## Screening of crystals that contain aluminium for a target effective electron mass

This section searches 9 crystals that contain aluminium for an effective electron mass of 0.07 mₑ, within 0.01 mₑ. Calculations are done individually with VASP, using N12. Values of band gap for each candidate, from earlier calculations, are listed below.

```
candidate	band gap (eV)
Al3SbAs2 (Imm2)	1.07
AlAuS2 (I-42d)	1.23
AlGaInN3 (P3m1)	1.04
AlCd2AgSe4 (I-42m)	0.89
Al2AgAuS4 (I-4)	1.75
AlCd2AuSe4 (I-42m)	0.31
AlAgSiS4 (I-4)	3.25
Al3BiAs2 (Imm2)	0.57
LiAlCd2Se4 (I-42m)	1.72
```

The selection uses a trend from earlier results for crystals that contain aluminium: where the band gap is larger, the effective electron mass is mostly larger.

Starting with AlCd2AuSe4, the result is 0.05 mₑ. Too low. Moving to a larger band gap, the next run is Al3BiAs2 (band gap 0.57 eV), with a result of 0.07 mₑ. The crystal therefore matches the target, and no further candidates are needed.